Calculations with PET-OMat-S+D3(BJ) in UPET are used to find the biaxial strain in the (100) plane at which the mean nearest-neighbour distance of ZnWO4 (P2/c) is 1.9057 Å, within 0.0008 Å. Runs can be performed at -2, -1, 0, +1 and +2 % and at no other settings.

The first run, at 0 %, gives 1.9135 Å.

The current value is too high. It is known that stretching a crystal usually moves its atoms apart. The search therefore moves to -1 %, which yields 1.9093 Å.

A linear estimate from the last two runs gives about -1.9 %. Since -2 % is the nearest available setting, it is used next, yielding 1.9054 Å.

This value meets the target of 1.9057 Å within the tolerance, and no further run is needed.